This search looks for the pressure at which the lattice parameter b of Al3Cu3Ag2 (C2/m) comes to 4.42 Å, to within 0.01 Å. PBEsol calculations, run in SIESTA. Only 0, 2, 4 and 6 GPa are open for calculation.

Starting at 0 GPa: 4.50 Å. Current result: too high. Because pressure usually shortens the lattice parameters, 4 GPa is the setting to try next. The run gives 4.44 Å.

Straight-line estimate: 5.3 GPa. Next run at 6 GPa, the nearest available, returns 4.42 Å. The target is met within tolerance after three runs. No further runs.